To find the strain along [001] under uniaxial stress that brings the Fermi velocity of ScPt3 (Cu3Au type) to 3.92 ×10⁵ m/s, within a tolerance of 0.01 ×10⁵ m/s, a sequence of PBEsol calculations was run with VASP 6.6.1. In practice this question can only be addressed at 0, +1.5, +3 and +4.5 %, since these are the only settings at which runs are possible.

At +1.5 %, the initial calculation yields 3.89 ×10⁵ m/s. This value is too low, and since a single run cannot show which direction to take, a second run is made at +3 %, giving 3.85 ×10⁵ m/s. On a linear estimate the target lies at about +0.4 %, and at 0 %, the nearest setting available, one obtains 3.92 ×10⁵ m/s. Since this meets the target of 3.92 ×10⁵ m/s within the tolerance, the search ended here, having required three runs in all.

The following table gathers all of the runs just described, kept in their original sequence.

```
strain (%)  mean Fermi velocity (×10⁵ m/s)
1.5                                   3.89
3                                     3.85
0                                     3.92
```